The question is which biaxial strain in the (001) plane gives CuAg2Sn (Pm) a volume per atom of 17.915 Å³, within 0.020 Å³. Runs at several settings with SevenNet-0 in SevenNet 0.13.0 answer it. For reference, the available settings are -1.2, 0, +1.2 and +2.4 %, and no others.

We begin at 0 %, which gives 17.824 Å³. It is known that stretching a crystal usually gives it more volume. With the current value too low, the next setting to try is +1.2 %, which yields 17.925 Å³. This falls within the tolerance, so the search is complete. The exact target of 17.915 Å³ would lie at about +1.08 %, by interpolation between the runs.